# Search among crystals that contain zinc for a target effective electron mass

Among 10 crystals that contain zinc, one with an effective electron mass of 0.23 mₑ, within 0.01 mₑ, was sought. Each candidate was calculated in turn with r2SCAN+D4 in VASP. Before these calculations, the structures had been relaxed with r2SCAN. Values of the minimum direct gap from earlier calculations are given below for all candidates.

| candidate | minimum direct gap (eV) |
|---|---|
| Zn5Cd3S8 (P3m1) | 1.70 |
| Mg3Zn2CdTe6 (P3m1) | 1.63 |
| Mg3Zn2CdO6 (P3m1) | 1.42 |
| InGaZnO4 (R3m) | 1.72 |
| Ca5ZnO6 (P-6m2) | 2.97 |
| MgZnSe2 (R3m) | 2.24 |
| Mg3Zn2CdSe6 (P3m1) | 1.85 |
| Mg5ZnO6 (P-6m2) | 3.47 |
| Zn5Te3Se2 (Cm) | 1.59 |
| ZnCd3Se4 (P2_1) | 1.21 |

The candidates were ordered using earlier results for crystals that contain zinc: in those, a larger minimum direct gap mostly meant a larger effective electron mass.

The search began with Zn5Cd3S8, which gave 0.21 mₑ.

Since the value fell short of the target, InGaZnO4, with its larger minimum direct gap of 1.72 eV, was taken next, giving 0.22 mₑ.

This crystal met the target within the tolerance, so the search ended here.